The question here is which of 11 crystals that contain barium has a volume per atom of 16.455 Å³, within 0.800 Å³. The volume per atom is calculated with PET-OMat-S in UPET, one candidate at a time. The table below gives the known mean atomic mass of each candidate.

```
candidate	structure	mean atomic mass (u)
Ba2NaLiSb2	P-62m	91.35
BaAl2SnO6	R32	40.60
Ba2MnCoO6	P-3m1	48.45
Ba4GeBr4	P-43m	104.62
Ba2LaVO6	I4/m	56.05
BaPb2S3	P-3m1	107.98
BaSiBH	P3m1	44.31
Ba2VInO6	P4/mmm	53.64
Ba2LaTaO6	R-3	69.05
BaTiO3	Amm2	46.64
Ba2TaBiS6	Fm-3m	85.70
```

Earlier results for crystals that contain barium show that those with a higher mean atomic mass mostly have a larger volume per atom, so I used that to guide the choice.

The first calculation, for Ba2TaBiS6, gave 27.109 Å³.

That is too high, so the next candidate has a lower mean atomic mass: Ba2LaTaO6, with 69.05 u. It gave 16.574 Å³.

That matches the target of 16.455 Å³ within the tolerance, so this is the crystal I was looking for. It took two runs to find it.